At which biaxial strain in the (100) plane does the band gap of Na2Zn2O3 (P2_1/c) reach 1.073 eV, within 0.005 eV? Calculations with PBEsol in Quantum ESPRESSO 7.5 are used to answer this question. Within this study, a crystal can be computed at -3.6, -2.4, -1.2 and 0 % only.

The first run, at -2.4 %, gives 1.120 eV. The value exceeds the target. Since one point alone gives no direction, a further run follows at -1.2 %, yielding 1.092 eV. A linear estimate from the two most recent results points to roughly -0.4 %. The closest setting that can be used is 0 %, and it yields 1.071 eV. The value is acceptably close to 1.073 eV, and no further runs are required.